Finding the thickness of a film with (110) faces that gives CaC2 (I4/mmm) the band gap we want

To find the thickness of a film with (110) faces at which the band gap of CaC2 (I4/mmm) comes to 1.317 eV (within 0.008 eV), I did a series of PBEsol+D3 calculations with GPAW 26.7.0. Before these calculations, I relaxed the structures with r2SCAN. For the setting itself, the options are limited to 8.1, 10.8, 13.5 and 16.2 Å.

The first run, at 8.1 Å, gave 1.465 eV. After the first result came back too high at an end of the range, the search could only go one way. 13.5 Å was next in line and returned 1.340 eV. Right direction, not far enough. Going on to 16.2 Å gave 1.313 eV. With that, the target of 1.317 eV is met within the tolerance, and the search is done.